### Worked exercise: searching crystals of space group R-3m for a given band gap

We look for a crystal with a band gap of 2.87 eV, give or take 0.10 eV, among 11 crystals of space group R-3m. The calculations use HSEsol in VASP and are done for one candidate at a time. The structures were not relaxed with the same method: that step was done earlier with PBE. The mean atomic mass is already known for every candidate, as listed below.

```
candidate	mean atomic mass (u)
AlAgO2	41.7
HgSnSe2	119.3
KYS2	48.0
Na2MgMn3O8	25.9
Sb3As	110.1
InAgO2	63.7
As	74.9
CaMgS2	32.1
YAlN2	36.0
SiGe	50.4
Bi4Te3	174.1
```

For crystals of space group R-3m, earlier results suggest that the band gap tends to be smaller when the mean atomic mass is higher. We let this guide the search. A calculation for As comes first and yields 0.00 eV. This is too low, so we turn to a crystal with a lower mean atomic mass: Na2MgMn3O8, with 25.9 u. It gives 2.88 eV. That matches the target of 2.87 eV, and the search is complete.